Screening crystals of three elements for a target value of elastic constant C33

The question here is which of 9 crystals of three elements has an elastic constant C33 of 213.11 GPa, within 10.00 GPa. The elastic constant C33 is calculated with GFN1-xTB in tblite, for one candidate at a time.

The table below gives the volume per atom of every candidate, taken from earlier calculations.

| candidate | volume per atom (Å³) |
|---|---|
| Si4Ge3Sn5 (P3m1) | 27.127 |
| Cu2HgBr4 (I-42m) | 28.359 |
| ScGa3O6 (R3) | 10.076 |
| Si2Ge5Sn3 (R3m) | 26.009 |
| TaSi4C5 (R3m) | 11.800 |
| InB3P4 (R3m) | 15.427 |
| Ga5In3P8 (P3m1) | 23.621 |
| Si5PbC6 (P31m) | 12.050 |
| Al2In3P5 (R3m) | 24.445 |

Earlier results for crystals of three elements show that those with a larger volume per atom mostly have a lower elastic constant C33. This guides the choice among the candidates.

The first candidate is Si4Ge3Sn5, whose elastic constant C33 comes out as 120.06 GPa.

To raise the result, a crystal with a smaller volume per atom is chosen, namely Ga5In3P8 at 23.621 Å³, and it yields 152.31 GPa.

A straight line through the last two results puts the target at a volume per atom of about 17.011 Å³. Of the candidates left, InB3P4 comes nearest, with 15.427 Å³, and it gives 37.65 GPa.

The result for InB3P4 has moved away from the target, against the rule of thumb, so the volume per atom cannot be all that counts. The search nevertheless goes on. To raise the result, a crystal with a smaller volume per atom is chosen, namely ScGa3O6 at 10.076 Å³, and it yields 209.81 GPa.

The value lies within the tolerance, so this is the crystal the search was meant to find.